### Which pressure brings GaSb (P4/mmm) to the wanted density?

This report tracks a search: we vary the pressure for GaSb (P4/mmm) until its density reaches 7.149 g/cm³ within 0.040 g/cm³, calculating with PET-OMAD-S in UPET 0.3.1. We restrict the search to 0, 1.5, 3 and 6 GPa, since the setup allows runs at these settings only.

We begin with a run at 0 GPa, which gives 6.944 g/cm³. The result so far is too low. Since pressure raises the density, the search moves to 3 GPa, which gives 7.345 g/cm³. By a linear estimate, the target lies at about 1.5 GPa. The run at 1.5 GPa, the nearest available setting, gives 7.154 g/cm³. This falls within the tolerance, which completes the search in three runs.